We want to find the strain along [0001] under uniaxial stress at which AlBN2 (P3m1) has a band gap of 3.77 eV, give or take 0.02 eV. To get there, we run PBEsol in VASP 6.6.1. The runs are limited to -1.2, 0, +1.2 and +2.4 %, with nothing in between.

At 0 %, the result is 4.04 eV. That's too high, and from one run we can't tell which way to go, so we try +1.2 %. It gives 3.90 eV.

If you draw a straight line through the last two points, it reaches the target near +2.3 %. So we go to +2.4 %, the closest available, and get 3.77 eV. So we're within the tolerance, and that ends the search.